At which share of Te replaced by Se does the transverse speed of sound of CdTe (zinc blende) reach 1.577 km/s, within 0.006 km/s? Calculations with PBE in GPAW 26.7.0 are used to find it. No settings other than 0, 25, 50, 75 and 100 % can be run.

Run 1, at 75 %: 1.648 km/s. The value is too high, and a single point gives no direction. A second run at 100 % gives 1.690 km/s. A straight line through the last two runs reaches the target at about 33 %. The nearest available setting is 25 %, which gives 1.593 km/s. Still short of the target in the same direction, so the next run is at 0 %. It gives 1.576 km/s. That meets the target of 1.577 km/s. Search complete.